We seek the biaxial strain in the (001) plane at which the elastic constant C11 of InBN2 (P-4m2) equals 426.89 GPa to within 3.00 GPa. The calculations use PBEsol as implemented in Quantum ESPRESSO. Runs are limited to -1, -0.5, 0, +0.5 and +1 %, and no intermediate settings are available.

Starting at 0 %, we obtain 399.87 GPa.

Because this is below the target and one run cannot show the trend, a second run at +0.5 % is needed. It yields 387.10 GPa.

A straight line through the last two runs reaches the target at about -1.06 %. The nearest available setting is -1 %, which gives 426.66 GPa.

With this, the target of 426.89 GPa is met within the tolerance, and the search stops here.